## Determination of the biaxial strain in the (0001) plane at which ScAlN2 (R-3m) attains a specified density

A value of the biaxial strain in the (0001) plane is sought for which ScAlN2 (R-3m) has a density of 4.20 g/cm³, within 0.01 g/cm³. The density is calculated with PBE using SIESTA. Calculations are available only at the settings -1, 0, +1 and +2 %.

The first run, at +2 %, gives 4.00 g/cm³. A value that is too low has been obtained up to this point. Given that stretching a crystal usually lowers its density, the next run is made at +1 %. The result is 4.06 g/cm³.

A linear estimate from the last two results places the target near −1.3 %. The closest setting available is −1 %, which yields 4.20 g/cm³. The target of 4.20 g/cm³ is thus reached within the tolerance, and the search ends here.